**Screening crystals of space group Pm-3m for a target effective hole mass**

The aim of this numerical experiment is to find, among 8 crystals of space group Pm-3m, one whose effective hole mass is 1.073 mₑ within 0.030 mₑ. The effective hole mass is calculated with PBEsol in Quantum ESPRESSO, one candidate at a time. The starting point is the band gap of the candidates, taken from earlier calculations and given in the following table.

```
candidate  band gap (eV)
Rb4I3Br             3.86
Cs3RbH4             1.60
Li4Cl3F             5.73
Cs3RbF4             5.28
K4BrF3              5.08
K4HF3               4.11
K3BrO               0.93
Na8SeS3             2.28
```

For crystals of space group Pm-3m, earlier results indicate that a larger band gap mostly comes with a larger effective hole mass, so the next candidate is picked accordingly.

The first candidate is K4BrF3, for which the effective hole mass comes out as 1.676 mₑ. This is too high, so the next candidate should have a smaller band gap. We choose Na8SeS3, whose band gap is 2.28 eV, and obtain 0.882 mₑ. The result is below the target, so we continue with Rb4I3Br, a candidate with a larger band gap (3.86 eV), and obtain 1.081 mₑ. This crystal thus meets the target within the tolerance, which concludes the search after three runs.